Calculations with G0W0@PBE in VASP were made to find at which biaxial strain in the (001) plane the band gap of KCl (rock salt) would come to 7.921 eV, with a tolerance of 0.008 eV. The calculations started from structures that had already been relaxed with PBE. Calculations could be performed at -3.6, -2.4, -1.2 and 0 %, and at these settings alone.

The value obtained in the first run, at 0 %, was 7.867 eV. A value that was too low came from the first run, which had used the outermost setting. This left settings on a single side, and the run with -2.4 % that came next gave 7.965 eV.

A straight line through the two most recent runs met the target at roughly -1.3 %. Since -1.2 % was the nearest available setting, it was taken next. It gave 7.922 eV. This result met the target of 7.921 eV within the tolerance, which ended the search after three runs.